# Screening of crystals with the Heusler structure for a target volume per atom

Which of 13 crystals with the Heusler structure has a volume per atom of 14.03 Å³ within 0.30 Å³? To answer this, the volume per atom was calculated candidate by candidate using PBEsol in VASP 6.6.1.

Each candidate is listed below with its mean atomic mass, which was available before the search.

| candidate | mean atomic mass (u) |
|---|---|
| Mn2FeCo | 56 |
| TbZn2In | 101 |
| TbInAu2 | 167 |
| TaGaRu2 | 113 |
| TbZn2Ga | 90 |
| Ca2LiTl | 73 |
| CoRu2Sn | 95 |
| LiPd2Ge | 73 |
| ZnFe2Ru | 70 |
| TiTaFe2 | 85 |
| MgNi2Ge | 54 |
| TbZn2Al | 79 |
| MgIr2Ge | 120 |

For crystals with the Heusler structure, earlier results indicate that the volume per atom tends to be larger when the mean atomic mass is higher. This was used to select the next candidate.

1. For TbInAu2, the first candidate, the calculated volume per atom is 20.51 Å³.
2. Since the value exceeds the target, MgIr2Ge was taken next because of its lower mean atomic mass of 120 u. The result is 14.06 Å³.

This crystal is the one sought, and the search ends after two runs.